## Strain along [111] under uniaxial stress and the volume per atom of LiCl (rock salt)

This search looked for the strain along [111] under uniaxial stress that brought the volume per atom of LiCl (rock salt) to 17.064 Å³, within 0.020 Å³, using PBE calculations in CP2K 2026.2. The calculations could be set up only at the following settings: -2, -1, 0, +1 and +2 %.

The starting point was 0 %, where the value came out as 17.174 Å³. The last value was too high. The next setting, −2 %, was taken from the side indicated by the fact that stretching a crystal usually gives it more volume, and the run gave 16.964 Å³. A linear estimate from the last two runs put the target at about −1.0 %, so the next run was at −1 %, the closest setting available. It gave 17.067 Å³. That value was close enough to 17.064 Å³, and the search stopped there, having taken three runs.